Which of 11 crystals that contain mercury has a formation energy of -0.529 eV/atom, within 0.020 eV/atom? The formation energy is calculated with PBEsol in VASP, one candidate at a time. Earlier calculations already provide the mean nearest-neighbour distance for each candidate. These values are:

\begin{tabular}{lrr}
\hline
candidate & structure & mean nearest-neighbour distance (Å) \\
\hline
Zn3Hg3Te5O & P3m1 & 2.564 \\
Zn3CdHg2Se6 & Cm & 2.508 \\
NaHgSb & P6\_3/mmc & 3.004 \\
Zn3HgTe4 & Amm2 & 2.652 \\
Y4Cd3Hg & Im-3m & 3.188 \\
Hg5Te2Se2S & R3m & 2.672 \\
AuHg & NiAs type & 2.784 \\
HgCdSe2 & R3m & 2.646 \\
BaHg2Si2S7 & Pc & 2.277 \\
ScVHg & I4mm & 2.871 \\
ZrHgCO & P3m1 & 2.036 \\
\hline
\end{tabular}

Earlier results for crystals that contain mercury show that those with a larger mean nearest-neighbour distance mostly have a higher formation energy. This guides the choice of candidates.

For NaHgSb, the first candidate, the formation energy comes out at -0.228 eV/atom. That is too high, so a crystal with a smaller mean nearest-neighbour distance comes next: Zn3Hg3Te5O, with a mean nearest-neighbour distance of 2.564 Å. It gives -0.178 eV/atom. Against expectation, Zn3Hg3Te5O moves the result away from the target. The mean nearest-neighbour distance is therefore not the only factor, and further candidates follow. To bring the value down, ZrHgCO is chosen for its smaller mean nearest-neighbour distance of 2.036 Å. It yields -0.540 eV/atom. This crystal fits the requirement within the tolerance, which completes the search after three runs.